Finding the biaxial strain in the (001) plane that gives In4As3P (P-43m) a target density

We search for the biaxial strain in the (001) plane that brings the density of In4As3P (P-43m) to 5.11 g/cm³ within 0.01 g/cm³, using PBE in VASP. Runs are available at 0, +0.8, +1.6 and +2.4 % and at no other setting.

The search begins at 0 %, which gives 5.15 g/cm³.

With the value too high, the study turns to the side that the physics favours, because stretching a crystal usually lowers its density. It runs +0.8 % and obtains 5.11 g/cm³.

That meets the target of 5.11 g/cm³ within the tolerance, and the search stops after two runs.